# Adjustment of pressure to obtain a prescribed lattice parameter c for Si3GeC6 (R3m)

The pressure at which the lattice parameter c of Si3GeC6 (R3m) equals 46.73 Å within 0.02 Å is sought. Calculations are carried out with GFN1-xTB in tblite 0.8.0. Runs are possible at the following settings only: 0, 0.5, 1 and 1.5 GPa.

A first calculation at 0 GPa yields 46.89 Å.

So far the result is too high. It is known that pressure usually shortens the lattice parameters. The search is therefore moved to 1 GPa, and 46.66 Å is obtained.

The last two runs are joined by a straight line, which meets the target at roughly 0.70 GPa. A run at 0.5 GPa, the nearest available setting, yields 46.77 Å.

The search ends without a match. Between 0.5 GPa and 1 GPa, which are neighbours among the available settings, the target of 46.73 Å is crossed, yet both results fall outside the tolerance. 0.5 GPa comes closest, giving 46.77 Å. Linear interpolation places the target at about 0.68 GPa.